### Choosing the strain along [001] under uniaxial stress that gives SiGe (zinc blende) its target volume per atom

The volume per atom of SiGe (zinc blende) is to be brought to 21.61 Å³, within 0.01 Å³, by choosing the strain along [001] under uniaxial stress. Each run is a MACE-MPA-0 calculation in MACE 0.3.16. We may carry out runs at -3.6, -2.4, -1.2 and 0 % and at no intermediate or additional settings.

We start at 0 % and obtain 21.70 Å³.

So far the result is too high, and stretching a crystal usually gives it more volume. This points to -2.4 %, where we obtain 21.52 Å³.

A linear estimate from the last two runs puts the target near -1.2 %. We take the closest setting, -1.2 %, and obtain 21.61 Å³.

The result agrees with the target of 21.61 Å³ within the tolerance, so no further runs are needed.